Goal: find which of 11 crystals that contain indium comes to a minimum direct gap of 1.8 eV, within 0.1 eV. I ran WC in GPAW 26.7.0, one candidate after another. Earlier calculations already give the volume per atom for all candidates. Here they are:

| candidate | structure | volume per atom (Å³) |
|---|---|---|
| InAgO2 | R-3m | 14.618 |
| AlInO3 | P6_3/mmc | 10.942 |
| AlInHgTe2S2 | C2 | 28.476 |
| Al2GaInN4 | P-42m | 11.957 |
| Al2Ga3InN6 | P-4m2 | 11.913 |
| AlInSbAs | Pmm2 | 28.319 |
| AlIn3P4 | P-43m | 23.950 |
| ScInN2 | R-3m | 11.849 |
| TiInAu | half-Heusler | 20.414 |
| InBO3 | R-3c | 10.474 |
| Al5InN6 | P2/m | 9.089 |

The choice follows a trend seen earlier among crystals that contain indium, where a larger volume per atom mostly goes with a smaller minimum direct gap.

For InAgO2, the first one I calculated, the minimum direct gap is 1.0 eV.

Below the target, so I went to a smaller volume per atom. Al5InN6 (9.089 Å³) gives 3.5 eV.

A straight line through the last two results puts the target at a volume per atom of about 12.849 Å³. The nearest candidate left is Al2GaInN4 (11.957 Å³), and it gives 1.8 eV.

This crystal is the match, and the search is finished after three runs.